For WMoSi4 (C2/m), the strain along [001] under uniaxial stress is changed until the volume per atom is 13.555 Å³, within 0.020 Å³. All runs are done with PET-MAD-S 1.6 in UPET 0.3.1. Only the values -3, -1.5, 0, +1.5 and +3 % can be sampled in the calculations.

At 0 %, the first run gives 13.300 Å³.

The value is too low at this point. We moved to +1.5 %, since stretching a crystal usually gives it more volume. The new value is 13.427 Å³.

The last two runs, joined by a straight line, point to about +3.0 %. At +3 %, the nearest available setting, the result is 13.556 Å³.

The value is within the tolerance. No further runs are needed. The search took three runs.

The table below lists all runs in the order in which they were made.

```
strain (%)  volume per atom (Å³)
0                         13.300
1.5                       13.427
3                         13.556
```